Selection of a crystal by volume per atom from crystals that contain hydrogen

Which of 9 crystals that contain hydrogen has a volume per atom of 21.7 Å³, within 0.5 Å³? To answer this, PBE calculations in VASP were run for one candidate at a time. For all candidates, the mean atomic mass was known beforehand:

| candidate | mean atomic mass (u) |
|---|---|
| Hf4Si4HO16 (C2) | 43.3 |
| Na3TeH (Pm-3m) | 39.5 |
| LiTiH3 (I4/mcm) | 11.6 |
| BeH2 (Amm2) | 3.7 |
| Al2H (P-1) | 18.3 |
| Na3GeBH2 (P4/mmm) | 22.1 |
| CaOsH (P4/mmm) | 77.1 |
| CaTl2H2 (I4/mmm) | 90.2 |
| RbH3 (Cmmm) | 22.1 |

Earlier results for crystals that contain hydrogen showed that those with a higher mean atomic mass mostly had a larger volume per atom. This trend guided the choice of candidates.

The first candidate was CaOsH, with a calculated volume per atom of 15.7 Å³. Too low. A higher mean atomic mass was sought, and CaTl2H2, at 90.2 u, gave 22.1 Å³. It matched 21.7 Å³ within the tolerance, which identified it as the crystal looked for. The search took two runs.